**Matching a set maximum gap near the Fermi level within a group of point defects in crystals that contain gallium**

Among 12 point defects in crystals that contain gallium, one with a maximum gap near the Fermi level of 0.54 eV (tolerance 0.06 eV) is sought. Each candidate is calculated in turn with r2SCAN in the unnamed code. From earlier calculations, the candidates have the following distances to the site's neighbours.

\begin{tabular}{lrrr}
\hline
candidate & crystal structure & defect & mean distance to neighbours (Å) \\
\hline
GaCdSbSe & R3m & 14.3\% Ag & 2.670 \\
GaInCuAgSe4 & I-4 & Pb-doped, cell of 32 atoms & 2.907 \\
AlGa3P4 & P-4m2 & Si-doped, cell of 32 atoms & 2.394 \\
GaAlP2 & P3m1 & Cd-doped, cell of 36 atoms & 2.509 \\
AlGa2P3 & Imm2 & Se-doped, cell of 30 atoms & 2.538 \\
GaCd2CuS4 & I-42m & Ag-doped, cell of 40 atoms & 2.553 \\
Ga2S3 & Cc & Sb-doped, cell of 40 atoms & 2.595 \\
InGaZnO4 & R3m & Mg-doped, cell of 49 atoms & 1.994 \\
AlGa2N3 & Imm2 & 25\% Sn & 2.134 \\
GaInP2 & Cm & As-doped, cell of 36 atoms & 2.452 \\
ScAlGa2O6 & R3 & Ge-doped, cell of 40 atoms & 2.027 \\
GaInN2 & Cm & P-doped, cell of 36 atoms & 2.321 \\
\hline
\end{tabular}

In earlier results for point defects in crystals that contain gallium, distances to the site's neighbours and maximum gaps near the Fermi level mostly move in opposite directions, a larger distance to the site's neighbours going with a smaller maximum gap near the Fermi level. This guides the choice.

1. The first run, for Sb-doped Ga2S3, gives 1.22 eV.
2. To come down, the search turns to a larger distance to the site's neighbours: GaCdSbSe with 14.3% Ag (distance to the site's neighbours 2.670 Å) yields 0.58 eV.

This crystal is therefore the answer, found after two runs.